To find which of 11 crystals of space group Imm2 reaches a shear modulus of 12 GPa within 2 GPa, candidates are calculated in turn with PET-OMAD-S in UPET 0.3.1.

The table below gives the volume per atom of each candidate, taken from earlier calculations.

| candidate | volume per atom (Å³) |
|---|---|
| TiTa2Al8W | 15.5 |
| Sn2Pb6Se7S | 27.7 |
| SiPb2 | 33.2 |
| MgCdHgTe3 | 34.1 |
| GaIn4Sb4P | 31.2 |
| Zr2Hf2CN3 | 11.8 |
| MgCd4Se4S | 27.0 |
| Si4Ge3SnC2 | 17.2 |
| BaSrLi2P2 | 23.2 |
| Si3Ge4Sn2C | 21.2 |
| TiTa2NbAl8 | 15.8 |

Earlier results for crystals of space group Imm2 show that those with a larger volume per atom mostly have a lower shear modulus. This trend guides the choice of the next candidate. We begin with Si4Ge3SnC2, for which the calculation gives 53 GPa. The result lies above the target, so the next choice is BaSrLi2P2, with a larger volume per atom of 23.2 Å³. This gives 31 GPa. Joining the last two results with a straight line points to a volume per atom of about 28.4 Å³. Among those still untried, Sn2Pb6Se7S (27.7 Å³) is nearest, and its result is 21 GPa. A straight line through the last two results puts the target at a volume per atom of about 31.8 Å³. Of the candidates left, GaIn4Sb4P (31.2 Å³) comes nearest, and it gave 20 GPa. Since the last result is too high, SiPb2 is chosen next for its larger volume per atom of 33.2 Å³. The calculation gives 13 GPa. That value is close enough to the target of 12 GPa, so this crystal is the one sought.